At which biaxial strain in the (100) plane does the mean nearest-neighbour distance of Zn3CdSe4 (Pmm2) come to 2.534 Å, within 0.002 Å? Calculations with SevenNet-0 in SevenNet answer this. The settings that can be run are 0, +1.2, +2.4 and +3.6 %, and nothing in between.

The first run, at 0 %, gives 2.513 Å. So far the result is too low, and it is known that stretching a crystal usually moves its atoms apart. The search therefore continues with +1.2 % and obtains 2.525 Å.

A straight line through the last two runs reaches the target at about +2.1 %. The nearest available setting is +2.4 %, which gives 2.535 Å. This result lies within the tolerance, and the search ends here.